**Search over biaxial strain in the (001) plane for a target minimum direct gap in Ba2TaBiO6 (C2/m)**

Using PBEsol in VASP 6.6.1, we searched for the biaxial strain in the (001) plane that brings the minimum direct gap of Ba2TaBiO6 (C2/m) to 2.513 eV, with a tolerance of 0.005 eV. Only the settings -1, -0.5, 0, +0.5 and +1 % were available for runs, and no values between them have been computed.

The search opened with a run at 0 %, which gave 2.436 eV. That was lower than wanted, but one run could not show which way to go, so we probed at +0.5 % as well and found 2.498 eV. Because the last step was too short, we took the next one further in the same direction, to +1 %, and obtained 2.510 eV. The result matches the target of 2.513 eV within the tolerance, and with three runs made the search was finished.

The following table gathers the runs covered so far and keeps them in the order in which they were done.

| strain (%) | minimum direct gap (eV) |
|---|---|
| 0 | 2.436 |
| 0.5 | 2.498 |
| 1 | 2.510 |